This search finds the strain along [100] under uniaxial stress that gives Ti3VSi4 (Pmmm) a density of states near the Fermi level of 0.67 states/eV per atom, within 0.01 states/eV per atom. Each run is a PBEsol calculation in Quantum ESPRESSO. No setting other than -2.4, -1.2, 0, +1.2 and +2.4 % can be run.

A first calculation at 0 % returns 0.62 states/eV per atom.

Below the target, and with one run the way to go is unclear. The run at +2.4 % gives 0.67 states/eV per atom.

That result meets the target of 0.67 states/eV per atom within the tolerance. The search stops after two runs.